Searching crystals that contain silicon for a target density

Which of these 11 crystals that contain silicon has a density of 4.40 g/cm³, within 0.20 g/cm³? We calculate the density one candidate at a time with MACE-MPA-0 in MACE. Below is the mean atomic mass for every candidate, known before the search starts.

```
candidate             mean atomic mass (u)
Co2NiPtSi2Ge2 (P4mm)                  71.6
SiAs2O7 (P2_1/c)                      29.0
TiCo2MoSi2 (Pmn2_1)                   53.0
SiGe4Sn3 (R3)                         84.3
YbSi (Cmcm)                          100.6
La2NiSiS6 (P4/mmm)                    55.7
PdSiGe (P4/nmm)                       69.0
Si4Sn5Pb7 (P3m1)                     134.8
TaWSi3Ge (P4mm)                       86.9
HfAl4Si2GeO14 (Cm)                    29.1
Ga2SiGeO7 (Cm)                        32.0
```

We lean on earlier results for crystals that contain silicon, in which a higher mean atomic mass mostly goes together with a higher density. The search opens with Ga2SiGeO7. Its density is 4.67 g/cm³. That is too high, so we moved to a crystal with a lower mean atomic mass: SiAs2O7, at 29.0 u. It gives 4.28 g/cm³. That matches the target of 4.40 g/cm³, so this crystal is our answer and the search is done.